We set out to find which of 8 crystals of three elements has a volume per atom of 12.43 Å³, within 0.70 Å³, calculating the volume per atom with MACE-MPA-0+D3(BJ) in MACE for one candidate at a time.

The table below gives the mean atomic mass of each candidate, which was known before the search began.

| candidate | mean atomic mass (u) |
|---|---|
| Sr2Ta2O7 (Fd-3m) | 59.0 |
| HfSi3O8 (Immm) | 32.6 |
| Sb2Te2Se (Pm) | 115.5 |
| ZrTiS4 (P2_1/m) | 44.6 |
| AlInAs2 (P3m1) | 72.9 |
| LaPtBi (half-Heusler) | 181.0 |
| CsAuO (Cmcm) | 115.3 |
| Mg5CdO6 (Cm) | 27.5 |

Among crystals of three elements, a higher mean atomic mass has generally gone together with a larger volume per atom in earlier results, so the search was steered accordingly.

1. We began with CsAuO and obtained a volume per atom of 30.79 Å³.
2. That was higher than wanted, so the search continued with Mg5CdO6, which has a lower mean atomic mass at 27.5 u. Its result was 12.52 Å³.

The search therefore stopped with this crystal as the one being looked for.